### Finding a crystal with a set density among crystals of space group P4mm

Task: among 13 crystals of space group P4mm, find one with a density of 9.9 g/cm³ ± 0.2 g/cm³. Each candidate is calculated separately with PBE in CP2K 2026.2. The mean atomic mass of each candidate, known beforehand, is listed below.

```
candidate	mean atomic mass (u)
AlGaPdPt	100
NiPdSiGe	66
Sr2HfTiO6	50
Cs2BrCl	95
Al2CuPt	78
Sr2TiSnO6	44
HfPbO3	87
MnCr3GaIn	66
AlCuIrRu	96
K2TaNbO6	45
NbAlNiCu	61
MnCr3AlGa	51
Ti2HgN2	65
```

Earlier results for crystals of space group P4mm show that those with a higher mean atomic mass mostly have a higher density. This guides the choice of candidates.

Starting with Sr2HfTiO6, the density comes out at 6.2 g/cm³.

The result is below the target. We move to a higher mean atomic mass and take HfPbO3 (87 u), which gives 10.0 g/cm³.

The crystal fits the target 9.9 g/cm³. The search is finished.